Calculations with PBEsol, performed in VASP, are used to locate the strain along [001] under uniaxial stress at which TaAl (P4/mmm) has a mean nearest-neighbour distance of 2.8108 Å, within 0.0010 Å. Calculations are available only at the following settings: -1, 0, +1 and +2 %.

An initial run is made at 0 %, and it gives 2.8033 Å. This is too low, and a single run does not show which way to go, so a second run is made at +2 %. It gives 2.7890 Å. A straight line through the previous two results meets the target at approximately -1.0 %. Running at the nearest available setting, -1 %, gives 2.8115 Å. The result falls within the tolerance, which concludes the search.